Out of 16 crystals with the rock-salt structure, we want the one with a lattice parameter a of 4.78 Å, within 0.09 Å. Candidates are calculated in turn with revPBE, using the unnamed plane-wave code. The mean atomic mass of each candidate is already known and listed here.

| candidate | mean atomic mass (u) |
|---|---|
| HfN | 96.25 |
| PbTe | 167.40 |
| CuS | 47.80 |
| AgBr | 93.89 |
| InTe | 121.21 |
| BaS | 84.70 |
| YSb | 105.33 |
| VN | 32.47 |
| SnSb | 120.23 |
| MnO | 35.47 |
| NiO | 37.35 |
| TlBr | 142.14 |
| NbC | 52.46 |
| SnSe | 98.84 |
| CdO | 64.20 |
| ScAs | 59.94 |

We can use what is known for crystals with the rock-salt structure. In earlier results, those with a higher mean atomic mass mostly had a larger lattice parameter a, so that is how we pick.

1. The first calculation, for TlBr, gives a lattice parameter a of 6.95 Å.
2. Too high. We move to a lower mean atomic mass and take NbC, with 52.46 u, which gives 4.50 Å.
3. Fit a straight line to the last two results and the target falls at a mean atomic mass of roughly 62.71 u. We take CdO, with 64.20 u, and get 4.81 Å.

This is the crystal we were after, found after three runs.